We look among 14 crystals of space group Ima2 for one with a mean nearest-neighbour distance of 2.48 Å, within 0.04 Å. The mean nearest-neighbour distance is calculated for one candidate at a time, with PET-OMAD-S in UPET.

For each candidate, the known mean atomic mass is given below.

```
candidate  mean atomic mass (u)
SiGe2Pb                      95
GaAlSb2                      85
MoSiC2                       37
SiGeC                        38
CdHgSeS                     106
GaInSbAs                     95
GeSnN2                       55
HfWSi                       130
GeO2                         35
TiSnN2                       49
SrTaP2Cl                     73
SiO2                         20
CO2                          15
KNaSiAs2                     48
```

Earlier results for crystals of space group Ima2 show that a higher mean atomic mass mostly goes with a larger mean nearest-neighbour distance. This guides the choice. First, GeO2: the mean nearest-neighbour distance is 1.75 Å. Since the value is too low, we try SiGe2Pb. Its mean atomic mass of 95 u is higher. The result is 2.49 Å. It meets the target within the tolerance. The search ends after two runs.